The task is to find which of 11 crystals of three elements has a band gap of 4.289 eV, within 0.100 eV. The band gap is calculated with PBE0@PBE in GPAW, one candidate at a time. A word on the structures: they were relaxed with PBE before the calculations reported here.

The following table lists the known mean atomic mass of every candidate.

| candidate | structure | mean atomic mass (u) |
|---|---|---|
| CsTlBr2 | P-3m1 | 124.3 |
| HfSnTe4 | I-4 | 134.6 |
| Cd4HgTe5 | Imm2 | 128.8 |
| GaInO3 | P6_3/mmc | 46.5 |
| Na2HgO2 | I4/mmm | 55.7 |
| HfSnO4 | R-3m | 60.2 |
| Mg3ZnTe4 | P-43m | 81.1 |
| HfSnO4 | P2_1/c | 60.2 |
| Rb6PbO5 | I4mm | 66.7 |
| LuGaO3 | P6_3/mmc | 58.5 |
| NaLuO2 | R-3m | 57.5 |

Within crystals of three elements, earlier results show a higher mean atomic mass mostly paired with a smaller band gap, and this is what guides the choice here.

The search starts with NaLuO2. Its band gap is 6.360 eV.

This is too high, so the next candidate should have a higher mean atomic mass: Cd4HgTe5, with a mean atomic mass of 128.8 u. It gives 1.497 eV.

A linear estimate from the last two results places the target near a mean atomic mass of 87.9 u. The closest candidate left is Mg3ZnTe4, with 81.1 u. It yields 3.289 eV.

To bring the value up, we move to a lower mean atomic mass and take HfSnO4 (R-3m), at 60.2 u. The calculation gives 4.240 eV.

This crystal is therefore the one we were looking for.